Which of 11 crystals of four elements has a Young's modulus of 68.52 GPa, within 10.00 GPa? We calculate the Young's modulus one candidate at a time with PET-OMAD-S+D3(BJ) in UPET. Earlier calculations give the formation energy of each candidate, listed below.

| candidate | formation energy (eV/atom) |
|---|---|
| Sc2Al3GaN6 (Amm2) | -1.44 |
| MgZnCd2Se4 (Amm2) | -0.67 |
| Y2Al3In3N8 (R-3m) | -0.88 |
| Al4Ga3As6N (R3m) | -0.27 |
| Mg2Cd2Te3Se (Fmm2) | -0.58 |
| ScAl4InN6 (Cm) | -1.31 |
| Y2ScGaN4 (P2/m) | -1.54 |
| AlB3Sb3As (R3m) | 0.37 |
| AlGaInN3 (P3m1) | -0.68 |
| Sc2Al3GaN6 (P3m1) | -1.49 |
| AlInBN3 (Cm) | -0.75 |

Past results for crystals of four elements point the way: a higher formation energy has mostly come with a lower Young's modulus, and the choice follows from that.

1. Our first calculation is for Y2ScGaN4 and gives 259.91 GPa.
2. The value lies above the target, and AlGaInN3, whose formation energy of -0.68 eV/atom is higher, is tried next. The result is 207.69 GPa.
3. The result is too high, so the next formation energy should be higher. Al4Ga3As6N has -0.27 eV/atom. It gives 64.55 GPa.

So this is the one, and no further candidates need checking.